Adjusting the strain along [0001] under uniaxial stress to reach a set band gap in AlIn2N3 (P3m1)

Using PBEsol in GPAW 26.7.0, we determined the strain along [0001] under uniaxial stress required for the band gap of AlIn2N3 (P3m1) to equal 0.327 eV within 0.007 eV. Runs are available at 0, +0.5, +1 and +1.5 % and at no other settings.

The first calculation, at +0.5 %, gave 0.308 eV.

The result lies below the target. To establish the trend, a second point was calculated at +1.5 %, giving 0.239 eV.

A straight line through the last two points reaches the target at about +0.22 %. The nearest available setting is 0 %, which gave 0.342 eV.

Although the target of 0.327 eV is bracketed by the results for 0 % and +0.5 %, two neighbouring settings, neither lies within the tolerance, so the search stops without a match. The closest result is 0.342 eV, obtained with 0 %. Interpolating linearly, the target would be reached at roughly +0.22 %.